**Adjusting pressure to reach a chosen lattice parameter a in Ba2SiO4 (Pnma)**

For Ba2SiO4 (Pnma), the lattice parameter a depends on the pressure. Runs with rigid-ion Morse in LAMMPS find the pressure that gives 7.45 Å, within 0.01 Å. Only the settings 0, 1.5, 3 and 6 GPa can be computed.

At 0 GPa, the first run gives 7.49 Å. The value so far is too high. Since pressure usually shortens the lattice parameters, the next setting is 3 GPa. It gives 7.41 Å. A linear estimate from the last two runs gives about 1.5 GPa. The run is made at 1.5 GPa, the nearest setting. Result: 7.45 Å. The target 7.45 Å is met within the tolerance. The search ends here.